Target: a minimum direct gap of 3.06 eV (tolerance 0.01 eV) for Ba3MgNb2O9 (P-3m1), adjusted through the strain along [0001] under uniaxial stress. Method: rVV10, VASP 6.6.1. The structures used in these calculations had previously been relaxed with r2SCAN. Within this data set, the setting takes the values -3.6, -2.4, -1.2 and 0 % only.

The first run, at 0 %, gives 3.08 eV.
A value that is too high at the very end of the range leaves only the settings on one side to be tried, and the search accordingly moved to −2.4 %, where the result was 3.01 eV.
A linear estimate based on the last two runs gives about −0.7 %. Of the available settings, −1.2 % is closest. It yields 3.05 eV.
This meets the target within the tolerance, so the search terminates.